A target change in volume per atom among gallium-doped crystals that contain carbon

Here we have 14 gallium-doped crystals that contain carbon, and we want the one whose change in volume per atom is 1.14 %, give or take 0.10 %. The change in volume per atom of each candidate gets calculated with PBEsol in VASP, one after the other. So we start from what earlier calculations give for the distance to the site's neighbours of each candidate:

| candidate | crystal structure | defect | mean distance to neighbours (Å) |
|---|---|---|---|
| Si4GeC3 | Amm2 | Ga-doped, cell of 32 atoms | 2.1451 |
| Si3Ge2C | P3m1 | Ga-doped, cell of 24 atoms | 1.9984 |
| SiSnC2 | P3m1 | Ga-doped, cell of 32 atoms | 2.0663 |
| CdNi3C | Pm-3m | Ga-doped, cell of 40 atoms | 2.5723 |
| SiC | P6_3mc | Ga-doped, cell of 32 atoms | 1.9886 |
| Ge2SnC | R3m | Ga-doped, cell of 28 atoms | 2.4152 |
| Si5Ge2C3 | Cm | Ga-doped, cell of 30 atoms | 2.0861 |
| Na2PdC2 | P-3m1 | Ga-doped, −2% biaxial strain in the (0001) plane, cell of 30 atoms | 1.8442 |
| Y3TlC | Pm-3m | Ga-doped, cell of 40 atoms | 3.4119 |
| SiCO4 | C222_1 | Ga-doped, cell of 24 atoms | 1.8053 |
| Si14GeC | P3m1 | Ga-doped, cell of 64 atoms | 2.3445 |
| Si2PbC3 | P3m1 | Ga-doped, cell of 36 atoms | 2.0683 |
| Si2GeC | R3m | Ga-doped, cell of 28 atoms | 2.1822 |
| Mg2C | antifluorite | Ga-doped, cell of 24 atoms | 2.2851 |

Earlier results for gallium-doped crystals that contain carbon show that those with a larger distance to the site's neighbours mostly have a smaller change in volume per atom, so we use that to choose.

The search opens with Ga-doped Si3Ge2C, with a change in volume per atom of 0.22 %.

Below the target. Next is Ga-doped SiCO4, whose distance to the site's neighbours is smaller at 1.8053 Å, giving 12.17 %.

From a straight line through the last two results, we'd want a distance to the site's neighbours around 1.9835 Å. That points to Ga-doped SiC (1.9886 Å), with a result of 1.15 %.

Here we have it: this crystal is the one we wanted.